Among 8 crystals of the WC type, we want one whose shear modulus is 25.12 GPa, within 2.00 GPa. The shear modulus comes from SevenNet-0 calculations in SevenNet, one crystal at a time. For each candidate, the formation energy is known from earlier work. Here are the values.

```
candidate,formation energy (eV/atom)
CuAg,0.1261
MoN,-0.4161
WN,-0.2100
CoRh,0.0832
NbN,-0.9873
HfN,-1.4922
TaC,-0.2520
CoW,0.0784
```

Earlier results for crystals of the WC type show a pattern. Those with a higher formation energy mostly have a lower shear modulus. This guides our choice.

The search begins with TaC, which gives 108.44 GPa. The result is too high. Next comes a crystal with a higher formation energy. We take CuAg (0.1261 eV/atom) and get 24.12 GPa. This matches the target of 25.12 GPa. The search ends here.